## Pressure as a handle on the density of Na3CuI4 (R-3m)

Here's the question: at which pressure does the density of Na3CuI4 (R-3m) reach 4.66 g/cm³, to within 0.02 g/cm³? We answer it with PBEsol+U calculations in the unnamed plane-wave code. Our options for the calculation are 0, 0.5, 1, 1.5 and 2 GPa. Any answer has to be one of these.

The first run, at 0 GPa, gives 4.47 g/cm³. With the value too low, and given that pressure raises the density, the next setting to try is 0.5 GPa. It gives 4.57 g/cm³. If the change were linear, the target would be at about 0.95 GPa. Nearest to that is 1 GPa, and the run there gives 4.66 g/cm³. So we are within the tolerance of the target and can stop here.